The uniaxial stress of NiPd2IrGe2 (P-4m2) should reach 2.88 GPa within 0.30 GPa. The strain along [001] under uniaxial stress is varied to find the point. Method: PBE, program: GPAW 26.7.0. The available settings are -1.6, -0.8, +0.8 and +1.6 %. No others can be run.

First setting -1.6 %. The value comes out as -3.04 GPa. The result is too low. From physics, more stretching needs more tensile stress. That points to -0.8 % as the next setting. -0.8 % gives -1.52 GPa. The last two points on a straight line give about +1.52 % for the target. The run goes to +1.6 %, the nearest option, and gives 2.86 GPa. The target was 2.88 GPa. This result is within the tolerance. No further runs are needed.

The runs described so far are collected in the table below, first to last.

| strain (%) | uniaxial stress (GPa) |
|---|---|
| -1.6 | -3.04 |
| -0.8 | -1.52 |
| 1.6 | 2.86 |